Which of these 12 crystals that contain titanium has a density of states near the Fermi level of 0.425 states/eV per atom, give or take 0.030 states/eV per atom? We work through them one by one with WC runs in FLEUR MaX-R8.1. All geometries had been relaxed with PBEsol before this step.

Here is the mean atomic mass for every candidate, known before the search:

```
candidate  structure  mean atomic mass (u)
HfTiN2        P4/mmm                 63.59
Ti4Ni3Ir      P4/mmm                 69.97
TiNbC            R3m                 50.93
TiNbVN3         P3m1                 38.96
TiB2          P6/mmm                 23.16
Ti3NbSi4        Pmmm                 43.61
Ti4AlGa3        Pmmm                 53.45
TiCrB3          Cmcm                 26.46
Ti3CN2        I4/mmm                 30.60
TiAgRu2       P4/mmm                 89.47
Ti3InN4        Pm-3m                 39.31
TiN        rock salt                 30.94
```

Earlier results for crystals that contain titanium show that those with a higher mean atomic mass mostly have a higher density of states near the Fermi level, which helps pick the next candidate.

Run 1 is Ti3CN2, and the density of states near the Fermi level comes out as 0.345 states/eV per atom. Below target. Next is TiNbVN3, with a higher mean atomic mass (38.96 u). Result: 0.558 states/eV per atom. Going by a linear estimate, the target sits at a mean atomic mass of about 33.74 u. We ran TiN (30.94 u), the closest left, and got 0.404 states/eV per atom. So this crystal is the one the search was after. Done after three runs.